### Finding the share of Te replaced by Se at which ZrTe (NiAs type) reaches a target density

At what share of Te replaced by Se does ZrTe (NiAs type) reach a density of 7.73 g/cm³, within 0.02 g/cm³? Calculations with HISS+SOC in the unnamed code can answer that, as follows. Runs can be set up at 0, 33.3, 50, 83.3 and 100 %, but not at any setting other than these.

A first run at 100 % comes out at 7.25 g/cm³. The first run used a setting at one end of the range, and its value came out too low. That leaves only the settings on one side, so the next run uses 50 %. It gives 7.49 g/cm³. The direction was right, but the step was too short. At 33.3 % the result is 7.56 g/cm³. The last step went the right way but not far enough, so the next run is at 0 %, further on. It gives 7.74 g/cm³. That falls within the tolerance around the target, which ends the search.